# A search over the biaxial strain in the (10-10) plane for a chosen band gap of AlGaO3 (R32)

The question here is which biaxial strain in the (10-10) plane brings the band gap of AlGaO3 (R32) to 3.99 eV within 0.01 eV, and we address it with PBE+SOC in the unnamed code. Because the runs could be performed only at -3.6, -2.4, -1.2 and 0 %, the search for the wanted value is restricted to these settings.

The first run, at 0 %, gives 3.77 eV. With the first run at a limit of the range and its value too low, the search could move in one direction only. It turned next to −1.2 %, and the result was 3.89 eV. A straight line through the last two runs reaches the target at about −2.2 %. The nearest available setting is −2.4 %, which gives 3.99 eV. The result falls within the tolerance, which ends the search after three runs.